The task is to find the biaxial strain in the (001) plane at which the minimum direct gap of Na2S (antifluorite) reaches 2.156 eV, within 0.004 eV. LDA calculations in Elk 10.4.9 provide the answer. A prior PBE relaxation fixes the structures used here. The setup permits calculations at -0.5, 0, +0.5 and +1 % and at no other settings.

A first calculation at 0 % returns 2.219 eV. The value exceeds the target. A single run gives no direction, so we try +1 % next and get 2.156 eV. The result lies within the tolerance, which ends the search after two runs.